Searching crystals of three elements for a target band gap

Which of these 14 crystals of three elements has a band gap of 4.63 eV, within 0.20 eV? We calculate the band gap one candidate at a time with PBE0 in VASP. For the geometry, we relied on structures relaxed earlier with r2SCAN+D3(BJ).

Each candidate's mean atomic mass is known in advance, and the list is below.

```
candidate  structure  mean atomic mass (u)
MgTiO3          P4mm                 24.03
ScHO2         Cmc2_1                 19.49
ScInTe3         P3m1                108.52
ScHO2         P2_1/m                 19.49
MgTiS3          P4mm                 33.67
ScInSe3         P3m1                 79.34
ScHO2           Pnma                 19.49
CuSiO3          Pmma                 27.93
InB5N6         P-62m                 21.08
NbCl3O      P4_2/mnm                 43.05
ScHO2           R-3m                 19.49
Bi5SbTe9          Cm                154.34
ZrHfCl8           P2                 55.33
CuSe2O5         C2/c                 37.69
```

Among crystals of three elements, a higher mean atomic mass has mostly gone with a smaller band gap in earlier results, so that is our guide here.

Our first calculation, for CuSe2O5, gives 3.78 eV. The result is below the target, so the next pick has a lower mean atomic mass. That is ScHO2 (Cmc2_1), with 19.49 u, and it gives 7.05 eV. From the last two points, a straight line suggests a mean atomic mass of about 32.96 u. We picked MgTiS3, the closest remaining candidate at 33.67 u, and got 2.73 eV. Drawing a straight line through the two latest results, the target should sit at a mean atomic mass of roughly 27.43 u. Among those left, CuSiO3 is nearest at 27.93 u. Its result is 4.53 eV. This is the one we were looking for, found after four runs.